## Finding the right biaxial strain in the (111) plane for a chosen volume per atom in HfPtSi (half-Heusler)

The goal is a volume per atom of 18.809 Å³ for HfPtSi (half-Heusler), give or take 0.020 Å³. The question is what biaxial strain in the (111) plane gets there. We use SevenNet-l3i5 calculations in SevenNet to find out. Runs were possible at a fixed set of settings only. These were -1.5, -0.75, 0, +0.75 and +1.5 %.

We start at 0 %. The result is 18.905 Å³.
The search tries -0.75 % next and gets 18.798 Å³. The reason for this choice is simple. The value was too high, and stretching a crystal usually gives it more volume.
The value is within the tolerance. No further runs are needed.